## Adjusting pressure to reach a set lattice parameter c for MgB2 (P6/mmm)

For MgB2 (P6/mmm), the pressure giving a lattice parameter c of 3.44 Å within 0.01 Å is sought by calculation (PET-OMAD-S, UPET 0.3.1). Settings that can be run are limited to 0, 3, 6 and 9 GPa.

The first calculation, at 9 GPa, yields 3.41 Å. Value too low at this point. Because pressure usually shortens the lattice parameters, the correction points toward 3 GPa. Run at 3 GPa: 3.46 Å.

The last two runs, joined by a straight line, put the target near 5.4 GPa. At 6 GPa, the nearest setting, the result is 3.43 Å. The target was 3.44 Å, and this result is within tolerance. Done.